To find the pressure that gives SrF2 (fluorite) a lattice parameter a of 5.6914 Å within 0.0100 Å, I ran PET-OMAD-S calculations in UPET. We can only run the calculations at 0, 3, 6 and 12 GPa.

Run one, at 12 GPa: 5.5234 Å.

The value so far is too low. Since pressure usually shortens the lattice parameters, the next run was 6 GPa, which gave 5.6217 Å.

A linear estimate through the last two runs gives about 1.7 GPa. 3 GPa is the nearest setting there, with 5.6852 Å.

This meets the target of 5.6914 Å within the tolerance, and the search stops after three runs.